Calculations with LDA, performed in VASP, are used to find the biaxial strain in the (001) plane at which HfTi2N2O (I4mm) has a volume per atom of 9.536 Å³, allowing a deviation of 0.030 Å³. Calculations are available only at the settings -4.5, -3, -1.5 and 0 %.

At 0 %, the first calculation yields 9.964 Å³. The value so far is too high. Since stretching a crystal usually gives it more volume, the next run used −1.5 %, which gave 9.748 Å³. The last two results, joined by a straight line, point to about −3.0 %. Since the nearest available setting is −3 %, the next run is made there. It gives 9.550 Å³. Since this value is within the tolerance of the target value, no further runs are needed.